The search covers 8 crystals of two elements for an effective hole mass of 0.28 mₑ ± 0.05 mₑ. Each candidate is calculated separately with LDA in GPAW 26.7.0. Structural relaxation was done separately, with r2SCAN, before these runs.

The band gap of each candidate is known from earlier calculations and is listed below.

| candidate | band gap (eV) |
|---|---|
| CeO2 (fluorite) | 1.86 |
| Ga3Ru (P4_2/mnm) | 0.35 |
| Ga3Os (P4_2/mnm) | 0.65 |
| SnC7 (P-43m) | 1.51 |
| TiO2 (Pbcn) | 2.60 |
| SiGe2 (Imma) | 0.34 |
| Ge7C5 (R3) | 0.48 |
| Nb2O5 (Pbam) | 2.56 |

The choice is guided by earlier results for crystals of two elements: where the band gap is larger, the effective hole mass is mostly larger as well.

Starting with CeO2, the calculated effective hole mass is 1.37 mₑ. To bring the value down, SnC7 (band gap 1.51 eV, so smaller) is tried: 0.37 mₑ. The result is above target. Next is Ge7C5, with a smaller band gap of 0.48 eV, giving 0.29 mₑ. That meets the target within the tolerance. This crystal is the one sought, and the search ends here.